My aim in this section is to find the biaxial strain in the (001) plane at which NbMnAlCo (F-43m) attains a band gap of 0.40 eV, to within 0.01 eV. The calculations were done with r2SCAN, using the unnamed code. Calculations are available only at the following settings: -1.5, -1, -0.5 and 0 %.

A first calculation at −1.5 % yields 0.30 eV. I began at one end of the range of settings, and the result there was too low. All remaining candidates lie on the opposite side, so the second run uses −1 %. It gives 0.35 eV. Drawing a straight line through the two most recent points, I expect the target at about −0.50 %. The nearest setting I can use is −0.5 %, giving 0.40 eV. This lies within the tolerance of the target, so I end the search here, after three runs.